This search looks for the pressure at which the lattice parameter c of YScAl2O6 (P-3m1) equals 11.40 Å within 0.01 Å. Each run is a PBE calculation in Quantum ESPRESSO. Calculations can be run at 0, 2.5, 5 and 10 GPa, but not at values in between or beyond these.

The run at 0 GPa comes first and gives 11.57 Å. So far the result has been too high. Pressure usually shortens the lattice parameters, which is why I chose 2.5 GPa for the next run. The result was 11.53 Å.

Drawing a straight line through the last two points, I expect the target at about 10.6 GPa. The run at 10 GPa, the nearest setting, gives 11.40 Å. With that, the target is met and no further runs are needed.